### Looking through crystals that contain tin for the right density

The question was which of 9 crystals that contain tin had a density of 9.3 g/cm³, within 0.1 g/cm³. We calculated the density one candidate at a time, with LDA in Quantum ESPRESSO. This was the mean atomic mass we already knew for each candidate:

\begin{tabular}{lrr}
\hline
candidate & structure & mean atomic mass (u) \\
\hline
SnP & rock salt & 75 \\
Ge2SnC & P-4m2 & 69 \\
SiGeSn2 & P-4m2 & 85 \\
SnP & I4mm & 75 \\
SiSnPbC & P3m1 & 92 \\
Zr3HfNi4Sn4 & P-43m & 97 \\
AuSn4 & Ccce & 134 \\
SnH2 & I4/mmm & 40 \\
TaSnPb2O6 & P4/mmm & 81 \\
\hline
\end{tabular}

For crystals that contain tin, earlier results suggested that when the mean atomic mass was higher, the density was mostly higher too. That steered the choice. The first candidate was Ge2SnC, and its density came out as 6.1 g/cm³. That was too low, so the next crystal had a higher mean atomic mass. It was Zr3HfNi4Sn4, with 97 u, and it gave 8.9 g/cm³. The value was too low. Next came AuSn4, a crystal with a higher mean atomic mass (134 u), and it gave 9.3 g/cm³. This was the crystal we wanted, so we stopped there.